# Screening of films that contain oxygen for a target band gap

The task was to find which of 10 films that contain oxygen has a band gap of 2.4 eV, within 0.1 eV. The band gap was calculated for one candidate at a time with LDA in SIESTA 5.4.2.

The table below records the mean nearest-neighbour distance of each candidate, as obtained in earlier calculations.

```
candidate       crystal structure                    film  mean nearest-neighbour distance (Å)
CaSO4(001)                   Cmcm                   3.5 Å                                1.643
Nb2Sn3O10(110)                  –  7 Å, Nb at the surface                                1.937
IrO2(001)                  rutile                   4.8 Å                                1.885
ZnO(100)                 P4_2/mnm                   8.3 Å                                1.875
Cd2SnO4(010)                 Pbam                   5.0 Å                                2.089
CuO(101)                 P4_2/mmc                  12.6 Å                                1.868
Y3P3S2O10(100)                  –  10 Å, S at the surface                                1.723
TiO2(100)                    Pbcn                   9.2 Å                                1.836
NbO(110)                    Pm-3m                   4.0 Å                                1.983
Rh2O3(0001)                  R-3c                   7.0 Å                                1.950
```

Previous results for films that contain oxygen had shown that a larger mean nearest-neighbour distance was mostly accompanied by a smaller band gap, and the next pick was based on this.

A first calculation for Cd2SnO4(010) returned 0.9 eV. Too low. The next candidate, NbO(110), had a smaller mean nearest-neighbour distance (1.983 Å) and gave 0.0 eV. For NbO(110), the value went the wrong way despite the mean nearest-neighbour distance. Other factors evidently played a part, and the search went on. Since the value fell short of the target, TiO2(100) was chosen for its smaller mean nearest-neighbour distance of 1.836 Å. The result was 2.4 eV. The result met the target of 2.4 eV within the tolerance, so this was the crystal being sought.